## Screening sheets that contain bromine for a chosen ionisation energy

We have 9 sheets that contain bromine, and we want the one whose ionisation energy comes to 8.068 eV, give or take 0.080 eV. Each candidate gets its own HSE06 calculation in VASP. One thing to keep in mind is that the structures were relaxed with rev-vdW-DF2 before these calculations were done.

From earlier calculations, we already know the band gap of each candidate:

<table>
<tr><th>candidate</th><th>form</th><th>band gap (eV)</th></tr>
<tr><td>MnZnBr4</td><td>single layer</td><td>3.7</td></tr>
<tr><td>CdBr2</td><td>turned 180°, Br over Br</td><td>4.3</td></tr>
<tr><td>CrBr3</td><td>2 layers</td><td>3.0</td></tr>
<tr><td>GePbPBr</td><td>2 layers</td><td>1.1</td></tr>
<tr><td>CrSBr</td><td>single layer</td><td>1.9</td></tr>
<tr><td>Sn2AsBr</td><td>2 layers</td><td>0.8</td></tr>
<tr><td>VBr3</td><td>2 layers</td><td>2.3</td></tr>
<tr><td>CoNiBr4</td><td>2 layers</td><td>2.7</td></tr>
<tr><td>FeBr3</td><td>2 layers</td><td>2.1</td></tr>
</table>

Among sheets that contain bromine, earlier results show that a larger band gap mostly comes with a higher ionisation energy. This guides which candidate we try next.

First up is Sn2AsBr, with an ionisation energy of 5.393 eV.

As the result falls short of the target, CdBr2, with a larger band gap of 4.3 eV, is calculated next and gives 8.043 eV.

This is the one, so we stop the search here.